Finding the biaxial strain in the (0001) plane at which Mo2Se3S (P3m1) reaches a target volume per atom

The task is to find the biaxial strain in the (0001) plane at which Mo2Se3S (P3m1) has a volume per atom of 20.68 Å³, to within 0.09 Å³. Each run uses r2SCAN+D3(BJ) in VASP 6.6.1. Runs can only be done at -3, -1.5, 0, +1.5 and +3 %. Nothing in between is available.

A first run at 0 % gives a value of 19.77 Å³.

So far the result is too low. It is known that stretching a crystal usually gives it more volume. This points to +3 % as the next setting, and it gives 20.72 Å³.

The target of 20.68 Å³ is met within the tolerance, and the search finishes after two runs.